Finding the pressure that gives ScNbO4 (P-4m2) a set mean nearest-neighbour distance

The task was to find the pressure that brought the mean nearest-neighbour distance of ScNbO4 (P-4m2) to 2.002 Å, within 0.001 Å. Calculations were done with PBEsol in SIESTA. The search was limited to the settings for which runs were possible, namely 0, 5, 10, 15 and 20 GPa.

A first run at 0 GPa gave 2.011 Å. So far the value had been too high. As pressure usually brings the atoms closer together, the search continued at 5 GPa, where the result was 2.006 Å.

A straight line through the last two runs reached the target at about 9.0 GPa. The nearest available setting was 10 GPa, which gave 2.002 Å. This was within the tolerance, and the search ended after three runs.